**The mean nearest-neighbour distance across crystals of space group P-43m that contain selenium and a match to the target**

Here is how I searched 11 crystals of space group P-43m that contain selenium for a mean nearest-neighbour distance of 2.30 Å, to within 0.01 Å. Each candidate was calculated separately with LDA in VASP. The mean atomic mass is already known for every candidate, and I list it below.

| candidate | mean atomic mass (u) |
|---|---|
| Hg4SeS3 | 122.2 |
| Cd4TeSe3 | 101.8 |
| CdHg3Se4 | 128.8 |
| Zn3HgSe4 | 89.1 |
| Zn3BeSe4 | 65.1 |
| Zn4SeS3 | 54.6 |
| Zr3HfSe8 | 90.3 |
| Zn4Se3S | 66.3 |
| ZnBe3Se4 | 51.0 |
| Cd4Te3Se | 113.9 |
| Mg4Te3Se | 69.9 |

Earlier results for crystals of space group P-43m that contain selenium show that those with a higher mean atomic mass mostly have a larger mean nearest-neighbour distance, so I used that to guide my choice. The first candidate was Zn3HgSe4. Its mean nearest-neighbour distance is 2.45 Å. Too high. Next I took Zn3BeSe4, whose mean atomic mass is lower (65.1 u), and got 2.30 Å. So this one fits, and I did not need to look further.